Target: a volume per atom of 11.15 Å³, within 0.40 Å³, among 9 crystals of two elements. Each candidate is calculated in turn with mBEEF in VASP.

Listed below is the mean atomic mass of each candidate, known in advance.

| candidate | structure | mean atomic mass (u) |
|---|---|---|
| BaO | NiAs type | 76.66 |
| Hf5Si3 | P6_3/mcm | 122.09 |
| PbO2 | Pa-3 | 79.73 |
| SnO2 | P4_2/nmc | 50.24 |
| SnS2 | Fd-3m | 60.94 |
| LiN3 | C2/m | 12.24 |
| Ga2O3 | R-3c | 37.49 |
| Cu7W | Fm-3m | 78.58 |
| RuB2 | P6_3/mmc | 40.90 |

Within crystals of two elements, the mean atomic mass and the volume per atom have tended to rise together: those with a higher mean atomic mass mostly have a larger volume per atom. This informs the choice.

First up is Hf5Si3, at 17.89 Å³.

That is too high, so a crystal with a lower mean atomic mass is next: PbO2, with a mean atomic mass of 79.73 u. It gives 13.01 Å³.

The next choice follows a straight line through the last two results, which reaches the target at a mean atomic mass near 63.58 u. Nearest remaining is SnS2 (60.94 u), with 24.11 Å³.

Contrary to the trend, SnS2 moves the result away from the target. The search proceeds with mean atomic mass as a rough guide only. With the result too high, the search moves to LiN3, whose mean atomic mass is 12.24 u, a lower value. It yields 10.97 Å³.

That matches the target of 11.15 Å³, and the search ends after four runs.